## A target transverse strain for Y2SiGeO7 (Cm) and the strain along [001] under uniaxial stress that yields it

This search concerns Y2SiGeO7 (Cm). We want its transverse strain to come to -0.523 %, within 0.050 %, by choosing the strain along [001] under uniaxial stress. Each setting is calculated with MACE-MPA-0 in MACE. The runs are limited to -1.5, -0.75, +0.75 and +1.5 %.

We start at +0.75 %. The result is -0.258 %. So far the result is too high. Since a crystal that is stretched in one direction usually shrinks across it, we move to +1.5 %. The result is -0.511 %. The value lies within the tolerance. We stop after two runs.